# Density of In2AsP (F-43m) as a function of biaxial strain in the (001) plane

At what biaxial strain in the (001) plane does the density of In2AsP (F-43m) come to 5.271 g/cm³, to within 0.006 g/cm³? I looked for it with PBEsol, run in GPAW. I can only run it at -2.4, -1.6, -0.8 and 0 %.

At 0 %, the first result is 5.232 g/cm³. The current value is too low. The relevant fact here is that stretching a crystal usually lowers its density. Following it, the next setting is -1.6 %. That run gives 5.309 g/cm³. Drawing a straight line through the last two points puts the target near -0.81 %. The nearest setting I can use is -0.8 %. It gives 5.270 g/cm³. This is close enough to 5.271 g/cm³. The search ends after three runs.

I have put every run in the table below, in order.

```
strain (%)  density (g/cm³)
0                     5.232
-1.6                  5.309
-0.8                  5.270
```